Finding the share of Na replaced by Li at which NaCNO (R3m) reaches a target volume per atom

The task is to tune the share of Na replaced by Li for NaCNO (R3m) until its volume per atom is 11.930 Å³, give or take 0.200 Å³. Each run is a MACE-MPA-0 calculation in MACE. The setting is limited to a fixed set. It can take 0, 33.3, 66.7 and 100 %, and nothing in between.

Starting at 0 % gives 15.046 Å³. The first run used the setting at one end of the range, and its value came out too high. Only settings on one side remain, so 33.3 % is next. It gives 14.268 Å³.

Right direction, too short a step. Next run: 100 %. Result: 11.925 Å³. The tolerance is met, and no further run is needed. Interpolated between runs: 11.930 Å³ at about 99.9 %.